For AlIn2As3 (I-4m2), the mean nearest-neighbour distance should reach 2.566 Å, give or take 0.001 Å. The setting varied is the biaxial strain in the (110) plane, and each run uses PBE in VASP. Runs are available only at the following settings: -3.6, -2.4, -1.2 and 0 %.

The first run, at 0 %, gives 2.586 Å. At this point the value is too high. We know that stretching a crystal usually moves its atoms apart. Following that, the next choice is −1.2 %, and the result is 2.576 Å. Drawing a straight line through the last two results puts the target near −2.4 %. The closest setting on offer is −2.4 %, and it gives 2.566 Å. That is within the tolerance of the target, so the search ends after three runs in total.